# A screen of crystals of space group I4/mmm for a given density

Which of 12 crystals of space group I4/mmm has a density of 7.383 g/cm³, within 0.400 g/cm³? We calculate the density for one candidate at a time, with MACE-MPA-0 in MACE.

We start from the mean atomic mass, which is known for all candidates:

```
candidate     mean atomic mass (u)
Ni3Pt5Si8Ge8                 81.55
CaCu2Si2                     44.67
Nb2MoCN2                     53.63
HfNb2O6                      51.14
Pb5Se3S2                    133.70
HfTa2C3                      96.07
LaY3P4                       66.19
Ge4SnTe5                    104.72
Sc3AlN4                      27.23
TiAl3                        32.20
NbW4                        165.65
CaPd2As2                     80.55
```

Among crystals of space group I4/mmm, a higher mean atomic mass mostly goes with a higher density. Earlier results show this. It guides our choice.

The first candidate is Ge4SnTe5. Its density comes out as 6.157 g/cm³. This is too low. So we pick a crystal with a higher mean atomic mass: Pb5Se3S2, with 133.70 u. It gives 7.633 g/cm³. The result is close enough to 7.383 g/cm³, and the search stops here.